Matching an elastic constant C11 within crystals that contain aluminium

We search 10 crystals that contain aluminium for an elastic constant C11 of 149 GPa within 9 GPa, running PBEsol in VASP 6.6.1 for one candidate after another.

Previous calculations provide the formation energy of every candidate, as listed below.

```
candidate             formation energy (eV/atom)
AlB2PN2 (I-4m2)                            -0.68
AlBP2 (P-4m2)                              -0.25
Al2AsP (P-4m2)                             -0.50
Al2Pt (antifluorite)                       -0.88
SrAlSn (P6_3/mmc)                          -0.48
MgAlInO4 (R3m)                             -2.50
YAlInN3 (P3m1)                             -0.88
TiAl2Rh (P4/mmm)                           -0.64
Al2Ga2SbAs3 (P-4m2)                        -0.27
AlGa3Sb2As2 (P-4m2)                        -0.18
```

The choice of candidate follows a trend seen in earlier results for crystals that contain aluminium: a higher formation energy mostly comes with a lower elastic constant C11.

For AlGa3Sb2As2, the first candidate, the calculated elastic constant C11 is 111 GPa. The value falls short. Al2AsP, with a lower formation energy of -0.50 eV/atom, is tried next and gives 145 GPa. It is the crystal that was looked for, found after two runs.